Volume per atom of Cd5Te4Se (I4/mmm) as a function of strain along [110] under uniaxial stress

This entry determines the strain along [110] under uniaxial stress at which the volume per atom of Cd5Te4Se (I4/mmm) reaches 26.431 Å³, within 0.030 Å³, using PBEsol calculations in VASP 6.6.1. The data cover the settings -2, -1, 0, +1 and +2 % and no others.

Starting at 0 % yields 26.166 Å³. The value so far is too low. Since stretching a crystal usually gives it more volume, the next setting is +1 %, on the side this points to. It gives 26.298 Å³. On a straight line through the previous two results the target falls at about +2.0 %. Running at +2 %, the nearest setting, gives 26.430 Å³. That result meets the target of 26.431 Å³ within the tolerance, so no further runs are needed.